The pressure is sought at which AlCu3 (Fm-3m) has a volume per atom of 12.17 Å³ within 0.07 Å³. Each run is a PBE calculation in GPAW. The accessible settings are limited to 0, 5, 10, 15 and 20 GPa.

The first run, at 0 GPa, gives 12.64 Å³.

So far the value is too high, and pressure lowers the volume per atom. This points to 5 GPa, which gives 12.20 Å³.

The result is within the tolerance, so the search stops here, after two runs.